**Biaxial strain in the (001) plane needed to reach a target volume per atom in Si2GeO6 (C2)**

The task is to find the biaxial strain in the (001) plane at which Si2GeO6 (C2) has a volume per atom of 13.814 Å³, to within 0.030 Å³. The calculations use SevenNet-l3i5 in SevenNet. Calculations are available only at the following settings: 0, +0.8, +1.6 and +2.4 %.

The first run, at 0 %, gives 13.649 Å³. Because stretching a crystal usually gives it more volume, a result that is too low tells us which side to search on. The next run uses +0.8 % and gives 13.818 Å³. Since this lies within the tolerance, the search is finished.